We determine the biaxial strain in the (001) plane at which the volume per atom of GeSn3O8 (Pmmm) reaches 11.258 Å³ within 0.010 Å³, using PBEsol calculations in VASP. The accessible settings are limited to -1.5, -1, -0.5 and 0 %.

Starting from 0 %, the result is 11.546 Å³. The value so far is too high. Since stretching a crystal usually gives it more volume, the next run uses −0.5 % and gives 11.450 Å³. Next comes −1.5 %, the setting closest to the linear estimate of about −1.50 %. It gives 11.259 Å³. This lies within the tolerance of the target, so the search ends after three runs.